For AlRh (CsCl type), the pressure is sought at which the shear modulus amounts to 111 GPa, with a tolerance of 1 GPa. Calculations with PBEsol in Quantum ESPRESSO 7.5 serve to find it. The settings open to calculation are restricted to 0, 1.5, 3 and 6 GPa.

At 0 GPa, the first run yields 100 GPa. The first run was made at the outermost setting available, and the value it gave lies below the target. Only settings on one side therefore remain, and the next run is made at 1.5 GPa, which gives 103 GPa. If the last two runs are joined by a straight line, the target is reached at about 5.5 GPa. The nearest setting that can be used is 6 GPa, where the value is 111 GPa. This value lies within the tolerance of the target, so the search is concluded after three runs.

All runs described in the preceding paragraphs are collected in the following table, in the order in which they were performed.

```
pressure (GPa),shear modulus (GPa)
0,100
1.5,103
6,111
```